### How the thickness of a hydrogen-capped film with (10-11) faces sets the band gap of C (R-3)

Our target is a band gap of 2.94 eV for C (R-3), within 0.03 eV, and the setting to vary is the thickness of a hydrogen-capped film with (10-11) faces. Each run is a PBEsol calculation in Quantum ESPRESSO 7.5. The choice is limited, as the calculations can be carried out only at 3.9, 7.1, 10.2 and 13.4 Å.

Starting at 13.4 Å, we obtain 2.81 eV.
The search began at an extreme setting, and the result came out too low. That leaves settings on one side only. Trying 7.1 Å next gives 3.05 eV.
Because the target falls between the results for 7.1 Å and 13.4 Å, the next setting is 10.2 Å, which lies between them. It gives 2.92 eV.
That lies within the tolerance, and no further runs are needed.